### Selecting by work function among films with (001) faces

My question here is which of 11 films with (001) faces reaches a work function of 3.1 eV, with a tolerance of 0.1 eV. I answered it by calculating candidates one after another with PBE in SIESTA 5.4.2.

The table below gives the mean nearest-neighbour distance for each candidate, as obtained in earlier calculations.

```
candidate,crystal structure,film,mean nearest-neighbour distance (Å)
Au2Pd(001),I4/mmm,11.8 Å,2.797
AlCu2Ru2(001),–,"7 Å, Cu at the surface",2.593
Sr3La3S2I10(001),–,"9 Å, S at the surface",3.125
Sr3La3P2I10(001),–,"9 Å, P at the surface",3.095
Cr5Se4O6(001),–,"7 Å, Se at the surface",1.932
Zn3HgPt2(001),–,"7 Å, Hg at the surface",2.580
Cu(001),fcc,7.1 Å,2.540
Ta2NbGe6(001),C222,13.6 Å,2.628
RuSi(001),P2_13,7.0 Å,2.442
VNi2(001),Immm,18.8 Å,2.510
TiCu(001),P4/nmm,17.8 Å,2.593
```

Earlier results for films with (001) faces show that those with a larger mean nearest-neighbour distance mostly have a smaller work function. I use this to guide the choice of the next candidate. The search starts with Sr3La3P2I10(001). Its work function is 4.0 eV. Too high. The next choice is therefore Sr3La3S2I10(001), with a larger mean nearest-neighbour distance of 3.125 Å. Its result is 3.0 eV. With this, I have found the crystal sought. The search took two runs.